For LiH3CO3 (Pna2_1), the pressure is varied until the density lies within 0.010 g/cm³ of 1.604 g/cm³. The density at each setting is calculated with PET-OMat-S+D3(BJ) in UPET 0.3.1. Runs are available only at 0, 1, 2 and 4 GPa.

The first run, at 0 GPa, gives 1.537 g/cm³. The current value is too low, and pressure raises the density. This points to 1 GPa as the next setting. It gives 1.605 g/cm³. This meets the target of 1.604 g/cm³ within the allowed deviation. No further runs are needed.